Problem: at which pressure does the mean nearest-neighbour distance of Li2AgP (P6_3/mmc) reach 2.5220 Å, within 0.0030 Å? We answer this with r2SCAN calculations in GPAW. Calculations are available only at the following settings: 0, 1.5, 3 and 4.5 GPa.

A first calculation at 4.5 GPa returns 2.4546 Å. The value so far is too low. Because pressure usually brings the atoms closer together, the next setting should lie on the side this indicates, so we try 1.5 GPa. It gives 2.5004 Å. A straight line through the last two runs reaches the target at about 0.1 GPa. The nearest available setting is 0 GPa, which gives 2.5240 Å. Here the result meets the target within the tolerance, and the search is complete after three runs.